The question was which of 10 crystals of three elements would reach an effective hole mass of 1.9 mₑ, to within 0.1 mₑ. To answer it, the effective hole mass was calculated for one candidate after another with PBE, using CP2K 2026.2. Before these calculations, all structures had been relaxed with PBEsol. From earlier calculations, the minimum direct gap of every candidate was already known. These values are listed below.

```json
[
  {"candidate": "TaSbO5 (Amm2)", "minimum direct gap (eV)": 1.6},
  {"candidate": "TaNO (P2_1/c)", "minimum direct gap (eV)": 2.2},
  {"candidate": "Al2SbAs (P3m1)", "minimum direct gap (eV)": 0.3},
  {"candidate": "HfSnN2 (Ima2)", "minimum direct gap (eV)": 1.7},
  {"candidate": "Al6GaSb7 (I-4m2)", "minimum direct gap (eV)": 1.0},
  {"candidate": "LuTaO4 (P2/c)", "minimum direct gap (eV)": 4.4},
  {"candidate": "Li6ICl5 (Cmmm)", "minimum direct gap (eV)": 5.8},
  {"candidate": "CdPb3S4 (R-3m)", "minimum direct gap (eV)": 0.5},
  {"candidate": "YTaO4 (P2/c)", "minimum direct gap (eV)": 4.5},
  {"candidate": "NbAlO4 (C2/c)", "minimum direct gap (eV)": 2.8}
]
```

The choice was guided by earlier results for crystals of three elements, in which a larger minimum direct gap was mostly found together with a larger effective hole mass.

The search began with HfSnN2. Its effective hole mass came out as 0.7 mₑ. This was too low, so a crystal with a larger minimum direct gap was chosen next: YTaO4, whose minimum direct gap was 4.5 eV. It gave 1.9 mₑ. This identified the crystal that had been sought, so no more candidates were checked.